We ask at which biaxial strain in the (001) plane the strain normal to the plane of Ba2SnO4 (I4/mmm) reaches -0.643 %, within 0.100 %, and answer with TM calculations in VASP 6.6.1. Runs are available at -1.6, -0.8, +0.8 and +1.6 % and at no other setting.

A first calculation at -0.8 % gives 0.538 %.

With the value too high, the study turns to the side that the physics favours, because a crystal that is stretched in a plane usually gets thinner across it. It runs +0.8 % and obtains -0.593 %.

With this the search reaches -0.643 % within the tolerance and stops.